The task was to find the biaxial strain in the (010) plane that brought the density of WMo2Si6 (C222) to 7.501 g/cm³, within 0.020 g/cm³. Each run was a PBE calculation done in CP2K 2026.2. We restricted ourselves to -1.5, -0.75, 0, +0.75 and +1.5 %, because no calculations could be carried out at any other setting.

The first run, at 0 %, gave 7.407 g/cm³. At this point the value was too low. We knew that stretching a crystal usually lowers its density, so we chose -1.5 % as the next setting, on the side that this pointed to. It gave 7.575 g/cm³. A linear estimate from the last two runs put the target near -0.84 %. We used -0.75 %, the closest setting we could take, and obtained 7.492 g/cm³. That was close enough, and the search ended here.

Here are all of the runs from this walkthrough, listed in the order they were made.

```
strain (%),density (g/cm³)
0,7.407
-1.5,7.575
-0.75,7.492
```